Using VASP and PBEsol, a series of runs was performed on RbGeI3 (R3m) to locate the biaxial strain in the (10-10) plane at which its density equals 4.716 g/cm³ within 0.020 g/cm³. Results can be obtained at -3, -1.5, 0, +1.5 and +3 %, but not at intermediate or further settings.

A first calculation at -1.5 % gives a value of 4.639 g/cm³.

So far the value is too low. It is known that stretching a crystal usually lowers its density. The search therefore continues with -3 %, and the result is 4.710 g/cm³. This result is close enough to the target, within the stated tolerance, and the search ends at this point.